# Biaxial strain in the (11-20) plane as a control on the density of CaClF (P6_3/mmc)

I sought the biaxial strain in the (11-20) plane at which the density of CaClF (P6_3/mmc) comes to 2.823 g/cm³ with a tolerance of 0.004 g/cm³, running PBE calculations in the unnamed plane-wave code at several settings. The available data are limited to the settings -1, 0, +1 and +2 %.

The first run, at 0 %, gives 2.795 g/cm³.

The search has so far produced a value that is too low. As stretching a crystal usually lowers its density, the setting to try next is −1 %. Its result is 2.824 g/cm³. The result falls within the tolerance, and two runs were enough to reach it.